The strain along a shortest lattice vector under uniaxial stress at which the minimum direct gap of Ba3SnO4 (single layer) reaches 0.832 eV, within 0.010 eV, was sought by calculations at the PBEsol level with VASP 6.6.1. Only the settings -1, 0, +1 and +2 % can be used for the runs.

The starting point was 0 %, for which 0.896 eV was found.

With the value above the target and only one run available, a second point was required. At -1 %, 0.834 eV was obtained. The tolerance is met, and the search is concluded with two runs in total.